Search over biaxial strain in the (001) plane for a chosen volume per atom in SrSnO3 (Imma)

At which biaxial strain in the (001) plane does the volume per atom of SrSnO3 (Imma) come to 13.01 Å³, within 0.04 Å³? Calculations with PBEsol in VASP are used to answer this. Calculations are available only at the following settings: -4.5, -3, -1.5 and 0 %.

The first setting tried is 0 %, and the value there is 13.29 Å³.

The next run uses −1.5 % and gives 13.03 Å³. This choice follows from the value so far being too high, since stretching a crystal usually gives it more volume. That is close enough to 13.01 Å³, and no further runs are made. In total two runs were needed.